A target ionisation energy among films that contain sodium

Let's search 10 films that contain sodium for one whose ionisation energy comes to 5.75 eV, within 0.10 eV, calculating one candidate at a time with HSE06@PBE in GPAW 26.7.0. One thing to keep in mind is that the structures were relaxed beforehand with a different method, r2SCAN. We can write down the band gap for each candidate, since earlier calculations already give it:

\begin{tabular}{lrrr}
\hline
candidate & crystal structure & film & band gap (eV) \\
\hline
NaTaN2(11-20) & R-3m & 6.2 Å & 2.67 \\
NaCNO(11-20) & R3m & 8.6 Å & 5.85 \\
NaLuSeS(110) & I4\_1md & 11.9 Å & 3.20 \\
Na3Sb(0001) & P6\_3/mmc & 14.3 Å & 1.08 \\
Na3SbS4(001) & I-43m & 10.7 Å & 3.16 \\
Na3BiO4(100) & I-42m & 13.1 Å & 2.35 \\
K2NaAlF6(110) & Fm-3m & 8.6 Å & 7.42 \\
NaS(11-20) & P6\_3/mmc & 11.2 Å & 2.29 \\
Na2TeO3(100) & Pma2 & 21.2 Å & 3.70 \\
NaHO(010) & P2\_1/m & 6.8 Å & 4.30 \\
\hline
\end{tabular}

Going by earlier results for films that contain sodium, those whose band gap is larger mostly have an ionisation energy that is higher. That steers the next pick.

Our first calculation is for Na3BiO4(100), which comes to 7.15 eV. The result exceeds the target, and the search turns to a smaller band gap. The choice is Na3Sb(0001), at 1.08 eV, which yields 3.15 eV. A linear estimate from the last two results suggests a band gap of roughly 1.91 eV. The nearest remaining candidate is NaS(11-20), with 2.29 eV, and it gives 4.79 eV. Between 2.29 eV and 2.35 eV: that's the band gap the wanted crystal should have, judging by the results and the rule we followed. Unfortunately, none of the untried candidates has a band gap in that interval, so there's nothing left to pick. Of the three runs we made, the one that got nearest was for NaS(11-20), at 4.79 eV.